Suppose we need the minimum direct gap of Ga5In3Se6S2 (P3m1) to be 0.83 eV, within 0.03 eV. Calculations with r2SCAN+D3(BJ) in VASP tell us which biaxial strain in the (0001) plane achieves this. Calculations are available only at the following settings: -1, 0, +1 and +2 %.

We begin at 0 % and obtain 1.22 eV. Since the result is too high and one point says nothing about the trend, we add a run at +1 %. It gives 1.02 eV. From a linear estimate based on the last two runs, the target should be reached near +2.0 %. The closest setting we can use is +2 %, and it yields 0.82 eV. Since this agrees with 0.83 eV within the tolerance, the search is complete after three runs.